**Screening sulfur-doped crystals that contain selenium by gap between filled and empty levels**

Among 14 sulfur-doped crystals that contain selenium, we want one whose gap between filled and empty levels is 0.283 eV, within 0.030 eV. The gap between filled and empty levels comes from PBE+D3(BJ) calculations in VASP 6.6.1, one crystal at a time. We already know the distance to the site's neighbours of every candidate from earlier calculations:

```
candidate      crystal structure                     defect  mean distance to neighbours (Å)
Mo2TeSe3                    P3m1  S-doped, cell of 24 atoms                            2.416
WSe2                    P6_3/mmc  S-doped, cell of 24 atoms                            2.411
Hf4TeSe7                      Pm  S-doped, cell of 24 atoms                            2.543
WMo3TeSe7                     Cm  S-doped, cell of 24 atoms                            2.409
Sc2BiSbTe2Se4                 P1  S-doped, cell of 30 atoms                            2.667
WMoTeSe3                    P3m1  S-doped, cell of 24 atoms                            2.421
BiSbSe2Br2                P2_1/m  S-doped, cell of 24 atoms                            2.625
BiSb3Te3Se3                  R3m  S-doped, cell of 30 atoms                            2.704
MoSe2                   P6_3/mmc  S-doped, cell of 24 atoms                            2.404
Bi4Se3                      R-3m  S-doped, cell of 28 atoms                            2.786
Sb4Te3Se3                    P-1  S-doped, cell of 30 atoms                            2.950
HfSnSe4                    P-3m1  S-doped, cell of 24 atoms                            2.550
BiSbTe2Se                    R3m  S-doped, cell of 35 atoms                            2.981
Ga4TeSe3                    P3m1  S-doped, cell of 32 atoms                            2.397
```

Earlier results for sulfur-doped crystals that contain selenium show a pattern. Those with a larger distance to the site's neighbours mostly have a smaller gap between filled and empty levels. This guides our choice.

Candidate 1 is S-doped Bi4Se3. We get a gap between filled and empty levels of 0.000 eV.

The value is below the target. So the next crystal should have a smaller distance to the site's neighbours. S-doped BiSbSe2Br2 has 2.625 Å, and it gives 1.281 eV.

A straight line through the last two results reaches the target at a distance to the site's neighbours of about 2.750 Å. The nearest remaining candidate is S-doped BiSb3Te3Se3, with 2.704 Å. We get 0.288 eV.

This matches the target of 0.283 eV. The search ends here.